# The formation energy of crystals that contain lutetium: a targeted search

The target is a formation energy of −3.649 eV/atom, within 0.100 eV/atom, among 9 crystals that contain lutetium. The formation energy is obtained for one candidate at a time from PBEsol calculations in VASP.

For each candidate, the volume per atom has been obtained in earlier calculations. These values are as follows.

| candidate | volume per atom (Å³) |
|---|---|
| Lu2MgSnO6 (P4/mmm) | 11.777 |
| LuZnInNi (F-43m) | 16.855 |
| LuTaO4 (Imm2) | 12.823 |
| LuVCd (Fmm2) | 20.423 |
| LuScO3 (P-3m1) | 11.527 |
| LuPO4 (P6_422) | 13.626 |
| Lu2BiAs (R-3m) | 25.276 |
| Lu4S5O (C2) | 21.129 |
| CeLuMgGe2 (Cmmm) | 21.750 |

In earlier results for crystals that contain lutetium, the volume per atom and the formation energy mostly rise together: a larger volume per atom goes with a higher formation energy. This is used to select candidates.

1. The search begins with Lu2MgSnO6, which gives −2.449 eV/atom.
2. This is too high, so a crystal with a smaller volume per atom is taken next: LuScO3, whose volume per atom is 11.527 Å³. It gives −3.642 eV/atom.

This crystal is the one looked for, and no further candidates need to be examined.